The task is to find the biaxial strain in the (010) plane at which TiTaNb2C4 (P2/m) has a volume per atom of 10.849 Å³, within 0.020 Å³. Calculations with r2SCAN in VASP 6.6.1 provide the answer. Only the settings -0.8, 0, +0.8 and +1.6 % are available for runs.

The search begins at 0 %, which gives 10.970 Å³. So far the result is too high. We know that stretching a crystal usually gives it more volume. This tells us which side to search, and the next run uses -0.8 %, which gives 10.845 Å³. With this result the search is complete.